Using PBE in the unnamed plane-wave code, we search for the biaxial strain in the (001) plane at which ZrTiSi3Ge (C2) has a volume per atom of 15.7 Å³, to within 0.1 Å³. Calculations are available only at -3, -2, -1 and 0 %.

A first run at 0 % returns 15.9 Å³. The value so far is too high. Since stretching a crystal usually gives it more volume, the next run used -2 %, which gave 15.4 Å³. The linear estimate from the last two runs places the target near -0.8 %. We run at -1 %, the closest available setting, and obtain 15.7 Å³. This value falls within the tolerance, and no further runs are needed.